## A search for a given formation energy among crystals of space group P-3m1 that contain antimony

Using UPET with PET-OMAD-S, candidates from 12 crystals of space group P-3m1 that contain antimony are calculated one by one until the formation energy matches −0.4111 eV/atom within 0.0400 eV/atom.

Known in advance is the mean atomic mass of each candidate, as listed here:

| candidate | mean atomic mass (u) |
|---|---|
| CaHg2Sb2 | 137.0 |
| Nb2BiSbS4 | 80.6 |
| CaMg2SbAs | 57.1 |
| CaSn2Sb2 | 104.2 |
| Mg3Sb2 | 63.3 |
| CaBe2Sb2 | 60.3 |
| CaCd2Sb2 | 101.7 |
| CuAuSb2 | 126.0 |
| Ba2TiSbS6 | 63.7 |
| ZrCu2Sb2 | 92.4 |
| CaZn2Sb2 | 82.9 |
| GeSn3Sb4 | 114.5 |

For crystals of space group P-3m1 that contain antimony, the mean atomic mass and the formation energy mostly rise together in earlier results, with a higher mean atomic mass going with a higher formation energy. The choice below follows this.

Starting with CaMg2SbAs, the result is −0.8210 eV/atom. The result is too low, so the search moves to a higher mean atomic mass. For CaZn2Sb2, with 82.9 u, the value is −0.4436 eV/atom. That is within the tolerance, so this crystal is the answer, found after two runs.